I searched for the biaxial strain in the (0001) plane that gives WMoTe2Se2 (P-6m2) an in-plane stress of 2.1 GPa, accepting a deviation of 0.4 GPa. All runs used rev-vdW-DF2 with VASP 6.6.1. No settings other than -2.4, -1.2, +1.2 and +2.4 % can be used for the runs.

At -2.4 %, the calculation gives -4.9 GPa.

Because more stretching needs more tensile stress, and the current value is too low, the appropriate next step is +1.2 %. The run there gives 2.1 GPa. This meets the target within the tolerance. The search is complete after two runs.